Worked exercise: screening crystals that contain tantalum for a given Debye temperature

We searched among 11 crystals that contain tantalum for one with a Debye temperature of 633 K, within 10 K, calculating the Debye temperature of one candidate at a time with PET-OMat-S in UPET 0.3.1.

Before the search, we gathered the mean nearest-neighbour distance of each candidate from earlier calculations:

| candidate | mean nearest-neighbour distance (Å) |
|---|---|
| TaVC2 (R-3m) | 2.152 |
| TaNbGe2BiSb (Imm2) | 2.799 |
| TaW5 (Cmmm) | 2.753 |
| TaRe2 (I4/mmm) | 2.741 |
| TaW4 (Fmmm) | 2.752 |
| Ta4Si3Ge (Pmmm) | 2.603 |
| Hf2TaC3 (Immm) | 2.276 |
| TiTa4N5 (P-6m2) | 2.213 |
| Ta2Nb2VN5 (P-6m2) | 2.200 |
| Ti2TaC2N (P-3m1) | 2.168 |
| HfTaNb2C4 (R3m) | 2.252 |

For crystals that contain tantalum, earlier results indicated that a larger mean nearest-neighbour distance mostly went with a lower Debye temperature. We used this to choose among the candidates.

We began with TiTa4N5 and obtained 598 K. The last value fell short of the target, so TaVC2, with its smaller mean nearest-neighbour distance of 2.152 Å, was calculated next, giving 635 K. The result was within the tolerance of the target, which identified this crystal as the one sought.